Among 8 crystals that contain titanium, a crystal with a band gap of 1.9 eV ± 0.1 eV is sought. Candidates are calculated one after another using GPAW at the PBE level. These calculations start from structures relaxed with a different method, PBEsol.

The table below lists the candidates together with their mean atomic mass, which is available beforehand.

```
candidate,mean atomic mass (u)
Ti3TaSi4 (Pmmm),54.61
TiTaAl3Co (Amm2),61.45
HfTiO4 (I4_1/amd),48.39
La2MgTiO6 (P2_1/c),44.60
ZrTiMoC (P6_3mc),61.76
TiAl2Ru3 (P-3m1),67.51
Sr2TiPbO6 (I4/m),52.63
ZrTi3O8 (Cm),30.23
```

Among crystals that contain titanium, a higher mean atomic mass has mostly been found together with a smaller band gap in earlier results, and the search is guided accordingly.

1. Starting with HfTiO4, a value of 3.7 eV was obtained.
2. As the last result is too high, ZrTiMoC, with a higher mean atomic mass (61.76 u), was calculated next and gave 0.0 eV.
3. A straight line through the last two results put the target at a mean atomic mass of about 54.89 u. Of the remaining candidates, Ti3TaSi4 came nearest (54.61 u) and gave 0.0 eV.
4. As the last result is too low, Sr2TiPbO6, with a lower mean atomic mass (52.63 u), was calculated next and gave 1.8 eV.

The result lies within the tolerance, and the crystal is taken as the one that was looked for.